The aim is to identify which of 11 crystals that contain copper has a density of 8.4 g/cm³, to within 0.2 g/cm³. The density is calculated with WC in SIESTA, one candidate at a time.

The table below gives the mean atomic mass of the candidates, known before the search begins.

| candidate | structure | mean atomic mass (u) |
|---|---|---|
| CuAu2Sn | Heusler | 144 |
| ZnCu | CsCl type | 64 |
| ScAlCu2O4 | P-3m1 | 33 |
| NiCu | C2 | 61 |
| NiCu | Cmmm | 61 |
| AlCuAgPd | F-43m | 76 |
| Cu3PdAs2 | P-4m2 | 74 |
| LiCu7O4 | P2/m | 43 |
| CoCu2SnS4 | Fmm2 | 54 |
| ScCuNF | P3m1 | 35 |
| Al4CuW | I4/mmm | 59 |

Among crystals that contain copper, a higher mean atomic mass has generally been found to accompany a higher density in earlier results. The selection of candidates is guided accordingly. For LiCu7O4, the first crystal considered, the density comes out as 5.7 g/cm³. This value is too low, so a crystal with a higher mean atomic mass is considered next: AlCuAgPd, whose mean atomic mass is 76 u. It gives 8.9 g/cm³. A linear estimate from the last two results puts the target near a mean atomic mass of 71 u. The closest remaining candidate is Cu3PdAs2 (74 u), which yields 8.5 g/cm³. This crystal is therefore the one that was sought, and the search ends after three runs.